Here the search runs over 15 crystals of space group I4/mmm, seeking a density of 4.7 g/cm³ within 0.4 g/cm³. We compute one candidate at a time, with SevenNet-l3i5 in SevenNet.

The mean atomic mass is already known for every candidate and is listed below.

| candidate | mean atomic mass (u) |
|---|---|
| ZrPb3 | 178 |
| HfNi2Si2 | 70 |
| Sc4GaN5 | 32 |
| Nb2S5 | 49 |
| CaPd2Si2 | 62 |
| La2NiO4 | 57 |
| Co2NiSi6 | 38 |
| BaVBi2 | 152 |
| NaLi4F5 | 15 |
| Sr2AgO4 | 50 |
| Ni9Sn2Sb | 74 |
| Hf3C2N | 96 |
| BaYAs | 100 |
| Pt2BC2 | 85 |
| Mg4CBr4 | 48 |

We choose with a rule drawn from earlier results for crystals of space group I4/mmm: a higher mean atomic mass mostly means a higher density. The search begins with Pt2BC2, which gives 12.9 g/cm³. Too high. The next candidate, NaLi4F5, has a lower mean atomic mass (15 u) and gives 2.5 g/cm³. A straight line through the last two results puts the target at a mean atomic mass of about 30 u. Of the candidates left, Sc4GaN5 comes nearest (32 u), and it gives 4.7 g/cm³. The search is therefore over: this crystal meets the requirement.